**Solution: picking one of the crystals that contain lead with a set maximum zone-centre phonon frequency without LO shift**

Question: which of the 11 crystals that contain lead reaches a maximum zone-centre phonon frequency without LO shift of 119 cm⁻¹, within 20 cm⁻¹? It is answered by calculating one candidate at a time with PBE in Quantum ESPRESSO 7.5.

Known volumes per atom of the candidates, from earlier calculations, are listed below.

| candidate | volume per atom (Å³) |
|---|---|
| Pb2TeS (R-3m) | 30.9 |
| PbSnS2 (R-3m) | 26.0 |
| BaPbPI (Pmm2) | 48.6 |
| PbSb2O6 (P-31m) | 15.3 |
| CdPbH4 (P4/mmm) | 12.7 |
| PbSnS2 (Pmm2) | 26.4 |
| Pb2TeSe (P3m1) | 40.9 |
| WPb2 (P6_222) | 22.7 |
| SrTi2PbO6 (P4mm) | 12.8 |
| GePbO4 (Cmmm) | 12.1 |
| SiPb (rock salt) | 25.1 |

Since earlier results for crystals that contain lead mostly pair a larger volume per atom with a lower maximum zone-centre phonon frequency without LO shift, this trend directs the search.

For SiPb, the first candidate, the calculation gives 171 cm⁻¹. Since the value is too high, the search moves to a larger volume per atom. The choice is PbSnS2 (Pmm2) (26.4 Å³), which gives 133 cm⁻¹. The search therefore ends here, after two runs, with the crystal that reaches 119 cm⁻¹.